### On the pressure required for a prescribed effective electron mass of GeBi4Te7 (P-3m1)

At which pressure does the effective electron mass of GeBi4Te7 (P-3m1) come to 0.082 mₑ, within 0.006 mₑ? This is determined from r2SCAN calculations carried out in GPAW. Prior to these calculations, all structures were relaxed with rev-vdW-DF2. Calculations can be carried out only at 0, 1, 2, 3 and 4 GPa.

The search begins at 2 GPa, where the value is 0.072 mₑ.

This is below the target. To establish which way the value changes, a second run is made at 0 GPa, with the result 0.132 mₑ.

With the target between the values obtained at 0 GPa and 2 GPa, the next calculation is made at 1 GPa, yielding 0.100 mₑ.

The available settings do not include one that reaches 0.082 mₑ within the tolerance. The results for the neighbouring settings 1 GPa and 2 GPa lie on either side of it, with 2 GPa the closer at 0.072 mₑ. Linear interpolation between these results gives about 1.6 GPa.